Working out the pressure needed for a given mean nearest-neighbour distance in Sr2ScVO6 (P4/mmm)

We wanted to find the pressure at which Sr2ScVO6 (P4/mmm) had a mean nearest-neighbour distance of 2.0955 Å, give or take 0.0010 Å. For that we ran CHGNet 0.3.0 in the chgnet package. Only the settings 0, 2, 4 and 6 GPa are admissible for the calculations.

We started at 0 GPa and got 2.1038 Å.

At this point the value was too high. We knew that pressure usually brings the atoms closer together, so we moved to 4 GPa, which gave 2.0870 Å.

A straight line through the last two runs reached the target at about 2.0 GPa. The nearest setting available was 2 GPa, and it gave 2.0955 Å.

So we had hit the target within the tolerance and stopped.

Here are all the runs we just went through, in the order we did them.

```json
[
  {"pressure (GPa)": 0, "mean nearest-neighbour distance (Å)": 2.1038},
  {"pressure (GPa)": 4, "mean nearest-neighbour distance (Å)": 2.0870},
  {"pressure (GPa)": 2, "mean nearest-neighbour distance (Å)": 2.0955}
]
```